### Finding the share of Ti replaced by Zr that gives TiN (rock salt) a target volume per atom

At which share of Ti replaced by Zr does the volume per atom of TiN (rock salt) come to 10.11 Å³, within 0.10 Å³? Calculations with PBEsol in VASP answer the question. Runs exist only at the following settings: 0, 25, 50, 75 and 100 %.

Starting at 100 %, the calculation gives 11.81 Å³. A value that is too high at the outermost setting leaves only one direction open. The search therefore tries 75 % next and obtains 11.29 Å³.

A linear estimate from the last two runs puts the target near 18 %. We run at 25 %, the closest setting available, and obtain 10.05 Å³. The target, 10.11 Å³, is reached within the tolerance, and the search stops.